# Choosing the share of Ge replaced by Zr for a wanted formation energy of Si3Ge3N8 (Pm)

Which share of Ge replaced by Zr brings the formation energy of Si3Ge3N8 (Pm) to -1.098 eV/atom, within 0.020 eV/atom? MACE-MPA-0 calculations in MACE 0.3.16 give the answer. Settings are limited to 0, 33.3, 66.7 and 100 %.

At 33.3 %, the first run gives -0.745 eV/atom. Too high. One run gives no direction, so the second is at 66.7 %, giving -0.924 eV/atom. A straight line through the two latest runs hits the target at about 99 %. At 100 %, the nearest available setting, the result is -1.088 eV/atom. This meets the target of -1.098 eV/atom within tolerance, and no further runs are needed.